### Finding the pressure that gives H2C5S2BrN2 (P2_1/c) a chosen minimum direct gap

At which pressure does the minimum direct gap of H2C5S2BrN2 (P2_1/c) reach 1.233 eV, within 0.004 eV? This section answers the question with SG4 calculations in VASP. The structures used here come from an earlier relaxation with r2SCAN+D3(BJ), not with the method of the present calculations. Calculations are available at 0, 1, 2, 3 and 4 GPa and at no other settings.

We start at 0 GPa. This gives 1.308 eV.

The first run was made at an extreme setting, and the result was above the target. This leaves settings on one side only. We therefore try 1 GPa next and obtain 1.275 eV.

A straight line through the last two runs reaches the target at about 2.3 GPa. The nearest available setting is 2 GPa, which gives 1.244 eV.

We are closer now, but not yet there. Going further in the same direction, to 3 GPa, yields 1.234 eV.

With this result close enough to 1.233 eV, the search ends after four runs.